# Search over biaxial strain in the (0001) plane for a chosen minimum direct gap of ScAlGa2O6 (R3)

For ScAlGa2O6 (R3), the biaxial strain in the (0001) plane that gives a minimum direct gap of 6.94 eV, within 0.02 eV, is sought with PBEsol0 calculations in VASP. All crystal structures had first been relaxed with PBEsol. The search is limited to runs at -3, -2, -1 and 0 %.

Run one: −2 %, with 7.08 eV. The value exceeds the target, and the right direction is not yet clear. At 0 %, the result is 6.70 eV.

On a straight line through the last two points, the target lies at about −1.3 %. A run at the nearest setting, −1 %, gives 6.95 eV. This is within tolerance of the target, 6.94 eV, and the search ends after three runs.

All runs, in the order made:

| strain (%) | minimum direct gap (eV) |
|---|---|
| −2 | 7.08 |
| 0 | 6.70 |
| −1 | 6.95 |